# Cu (fcc): setting the change in volume per atom by pressure

Calculations with PET-OMAD-S, run in UPET, are used to find the pressure at which Cu (fcc) has a change in volume per atom of -0.93 % to within 0.10 %. No settings other than 1.5, 3, 4.5 and 6 GPa are available for calculation.

Starting at 4.5 GPa gives -2.77 %.

Too low, but a single run cannot show which way to go. A second run at 1.5 GPa gives -0.96 %.

The run at 1.5 GPa gives -0.96 %, which meets the target of -0.93 %.